Finding the thickness of a film with (001) faces at which SrSi (Cmcm) reaches a set work function

The question is at which thickness of a film with (001) faces the work function of SrSi (Cmcm) comes to 2.900 eV, within 0.008 eV. The runs use PBE in VASP 6.6.1. Calculations can be done at 6.1, 8.1, 10.1 and 12.2 Å and at no other setting.

The first run, at 12.2 Å, gives 2.856 eV. Run 1 was at an end of the available range. The value was too low. The search continues on the one remaining side. Setting 10.1 Å gives 2.898 eV. This lies within the tolerance. The search is complete after two runs.